This search goes through 11 crystals of three elements to find one with a maximum zone-centre phonon frequency without LO shift of 309.8 cm⁻¹, within 10.0 cm⁻¹. The maximum zone-centre phonon frequency without LO shift is calculated for one candidate at a time, using r2SCAN in VASP.

Earlier calculations give the volume per atom for each candidate:

```json
[
  {"candidate": "MgGa2Se4 (I-42m)", "volume per atom (Å³)": 25.283},
  {"candidate": "AlAuTe2 (I-42d)", "volume per atom (Å³)": 29.962},
  {"candidate": "NbRhSi (half-Heusler)", "volume per atom (Å³)": 16.911},
  {"candidate": "YScN2 (P-3m1)", "volume per atom (Å³)": 13.051},
  {"candidate": "TaAlO4 (Cmmm)", "volume per atom (Å³)": 10.331},
  {"candidate": "Al3InSb4 (I-42m)", "volume per atom (Å³)": 30.825},
  {"candidate": "LuAgO2 (R-3m)", "volume per atom (Å³)": 15.695},
  {"candidate": "MgNi3C (Pm-3m)", "volume per atom (Å³)": 10.845},
  {"candidate": "Ga4BiAs3 (P-43m)", "volume per atom (Å³)": 24.884},
  {"candidate": "Ta2Al3Co (R-3m)", "volume per atom (Å³)": 14.524},
  {"candidate": "Al3AsN2 (I-4m2)", "volume per atom (Å³)": 13.646}
]
```

In earlier results for crystals of three elements, the crystals with a lower maximum zone-centre phonon frequency without LO shift were mostly the ones with a larger volume per atom, so we use the volume per atom to guide the search.

Our first calculation is for TaAlO4. The result is 862.2 cm⁻¹. Too high, so the next candidate should have a larger volume per atom. We take AlAuTe2 (29.962 Å³) and get 311.5 cm⁻¹. This is close enough to the target of 309.8 cm⁻¹, so the search ends with this crystal after two runs.